Locating a wanted minimum direct gap among crystals that contain lead

This entry identifies which of 9 crystals that contain lead has a minimum direct gap of 3.3 eV, within 0.1 eV. It calculates the minimum direct gap for one candidate at a time with mBJ in VASP 6.6.1. The calculations use crystal structures relaxed beforehand with another method, PBEsol. For every candidate, the mean atomic mass is already known and appears in the table.

```
candidate  structure  mean atomic mass (u)
Pb7Se5S2        C2/m                 136.4
Pb4TeSe3        C2/m                 149.2
Sr2HfPbO6     P4/mmm                  65.7
Sr2ZrPbO6     P4/mmm                  57.0
CdPbS2          P3m1                  95.9
SrZr2PbO6      I-42m                  57.3
ZnPbTe2       I4/mcm                 131.9
HgPbS2          P3m1                 118.0
Sr2TiPbO6     P4/mmm                  52.6
```

The search relies on a trend from earlier results for crystals that contain lead: where the mean atomic mass is higher, the minimum direct gap is mostly smaller. The search starts with Pb7Se5S2, whose minimum direct gap comes out at 0.9 eV. Too low. A candidate with a lower mean atomic mass follows, namely Sr2HfPbO6 at 65.7 u, and yields 3.3 eV. This matches the target of 3.3 eV, and the search ends after two runs.